### Screening crystals of space group Imm2 for a target density of states near the Fermi level

This entry follows a search through 10 crystals of space group Imm2 for a density of states near the Fermi level of 0.562 states/eV per atom, within 0.020 states/eV per atom. Each candidate is calculated in turn with PBEsol, using Quantum ESPRESSO. For the structures, we relied on a prior relaxation with r2SCAN. The table below gives the known mean atomic mass of each candidate.

```
candidate,mean atomic mass (u)
Hf2Ta2NbC5,87.2
Ta3WN2,125.8
HfNbW2Mo2,138.5
ZrHf2Ti2N5,61.4
Cu2GeSe3,72.8
Al3WN2,48.8
Ti2Ta2NbC5,61.1
WMo3N2,83.3
Si2C,22.7
ZrHfW2Mo2,138.2
```

Among crystals of space group Imm2, a higher mean atomic mass has mostly gone with a higher density of states near the Fermi level in earlier results, and the search uses that as a guide.

A first calculation for Al3WN2 gives a density of states near the Fermi level of 0.443 states/eV per atom. That is too low, so next comes a crystal with a higher mean atomic mass: WMo3N2, at 83.3 u. It gives 0.539 states/eV per atom. The last two results, joined by a straight line, point to a mean atomic mass near 91.6 u. Of the remaining crystals, Hf2Ta2NbC5 fits best (87.2 u). Its result is 0.309 states/eV per atom. Against the rule of thumb, Hf2Ta2NbC5 moved the result away from the target. The mean atomic mass clearly isn't the whole story, so the search goes on. Since that is too low, we pick HfNbW2Mo2, whose mean atomic mass is higher at 138.5 u. Its result is 0.563 states/eV per atom. That fits, so the search stops with this crystal.